Among 9 crystals that contain indium, a crystal with a band gap of 4.149 eV (tolerance 0.090 eV) was sought. Each candidate was calculated in turn with r2SCAN in VASP. The structures were not relaxed in these runs. They had been relaxed earlier with PBE. For all candidates, the mean atomic mass was available beforehand, as listed below.

| candidate | structure | mean atomic mass (u) |
|---|---|---|
| In6WO12 | R-3 | 56.04 |
| In6As3P2N | P31m | 82.47 |
| GaIn2As2N | Imm2 | 77.20 |
| ScAlGa4In2O12 | P1 | 38.62 |
| InAlN2 | P-4m2 | 42.45 |
| InAuO2 | P6_3/mmc | 85.95 |
| YInSi2O7 | C2 | 33.81 |
| In3Sb | Pmm2 | 116.55 |
| Sc2Al2GaInN6 | Amm2 | 34.37 |

For crystals that contain indium, earlier results indicated that the band gap was mostly smaller where the mean atomic mass was higher. The search made use of this.

ScAlGa4In2O12 was calculated first. Its band gap came out at 2.333 eV.

To bring the value up, a lower mean atomic mass was needed. YInSi2O7, at 33.81 u, was calculated and returned 4.091 eV.

This crystal fulfilled the target, 4.149 eV, and the search ended after two runs.